Target: an effective hole mass of 0.144 mₑ, within 0.030 mₑ. Candidates: 9 crystals of space group P3m1. Each is calculated in turn with PBE, using SIESTA.

Each candidate's band gap, as found in earlier calculations, is given in the table.

```
candidate	band gap (eV)
Al3Sb2As	0.411
Zn2GeO3	0.636
B2PN	0.510
AlIn2AsP2	0.514
ZnHg2Pb3Te6	0.465
Si5GeC6	1.684
Mg3Zn5O8	1.339
Mg2Cd2HgTe5	0.636
ZnPbTeSe	0.588
```

Earlier results for crystals of space group P3m1 show that those with a larger band gap mostly have a larger effective hole mass. This guides the choice. The first candidate is Mg2Cd2HgTe5. Its effective hole mass comes out as 0.235 mₑ. The result is above the target. A smaller band gap is needed, so ZnPbTeSe (0.588 eV) comes next and gives 0.367 mₑ. ZnPbTeSe does not follow the guide, as its result moved away from the target. So more than band gap matters, and the search continues. Since the value is too high, the next candidate has a smaller band gap: ZnHg2Pb3Te6, with 0.465 eV. Result: 0.269 mₑ. Too high, so next a crystal with a smaller band gap: Al3Sb2As, at 0.411 eV. It gives 0.172 mₑ. The search is over: this is the crystal sought. Total: four runs.